We search 11 crystals that contain titanium for a volume per atom of 13.006 Å³ within 0.090 Å³. The volume per atom of each candidate is calculated separately with PBEsol+U in the unnamed plane-wave code.

Below, each candidate is listed with its known mean atomic mass.

```
candidate   structure  mean atomic mass (u)
RbLuTi2O6        Amm2                 45.22
Ba2ZrTiO6      P4/mmm                 50.97
ZrTiPb2O6        P4mm                 64.95
TiSnPb2O6       Fm-3m                 67.70
HfTiO4         P2_1/c                 48.39
NaLuTi2O6        Amm2                 38.97
Ba2TiSnO6       Fm-3m                 53.72
KLuTi2O6         Amm2                 40.58
Ca2TiSnO6      P4/mmm                 34.27
Zr2HfTiS8       P-4m2                 55.44
BaSrHfTiO6       Pmmm                 54.73
```

For crystals that contain titanium, earlier results link the mean atomic mass to the volume per atom. Those with a higher mean atomic mass mostly have a larger volume per atom. The search makes use of this trend.

The search starts with HfTiO4, which gives 11.428 Å³. Too low a result calls for a higher mean atomic mass. The candidate Zr2HfTiS8, at 55.44 u, gives 19.443 Å³. From a straight line through the last two results, the target lies at a mean atomic mass of about 49.78 u. The next candidate is Ba2ZrTiO6, with 50.97 u. Its result is 13.634 Å³. The search ended without a match after three runs. Based on the results so far and the search rule, the sought crystal should have a mean atomic mass between 48.39 u and 50.97 u. None of the untried candidates falls in this range. The closest result was that of Ba2ZrTiO6, with 13.634 Å³.